To find which of 12 crystals of space group R3 reaches a band gap of 4.934 eV within 0.200 eV, the band gap is calculated for one candidate after another with PBE0 in VASP. The structures used here come from an earlier relaxation with PBE.

The mean atomic mass of each candidate is already known and is listed below.

\begin{tabular}{lr}
\hline
candidate & mean atomic mass (u) \\
\hline
LiNbAgSbO6 & 42.5 \\
LuFeBi2O6 & 74.5 \\
Al3GaO6 & 24.7 \\
Al5BN6 & 19.1 \\
Al3GaSe6 & 62.4 \\
TaNbCu2O6 & 49.7 \\
Sc3GaIn2N6 & 43.2 \\
ScAl5N6 & 22.0 \\
LiSn2SbO6 & 46.2 \\
AlFeBi2O6 & 59.7 \\
Na3NbH6O7 & 16.5 \\
Al5InN6 & 27.8 \\
\hline
\end{tabular}

Among crystals of space group R3, a higher mean atomic mass mostly goes with a smaller band gap, according to earlier results. The search uses this.

For Al3GaSe6, the first candidate, the band gap comes out as 1.900 eV. This is too low, so the next candidate has a lower mean atomic mass: Al5InN6, with 27.8 u. It gives 4.803 eV. It matches the target of 4.934 eV. Search complete after two runs.